Using PET-MAD-S 1.6 in UPET, we look for the share of Cd replaced by Zn that brings the mean nearest-neighbour distance of MgCd2Se3 (P3m1) to 2.4859 Å, within 0.0050 Å. Any answer must be taken from the settings that can actually be run, which are 0, 33.3, 66.7, 83.3 and 100 %.

Starting at 66.7 %, the result is 2.5005 Å.

The value is too high, but one run alone does not tell us which way to move. A second run at 33.3 % gives 2.5316 Å.

On a straight line through the two most recent points, the target would be met at about 82 %. The closest available setting, 83.3 %, gives 2.4869 Å.

This meets the target of 2.4859 Å within the tolerance, so no further runs are needed.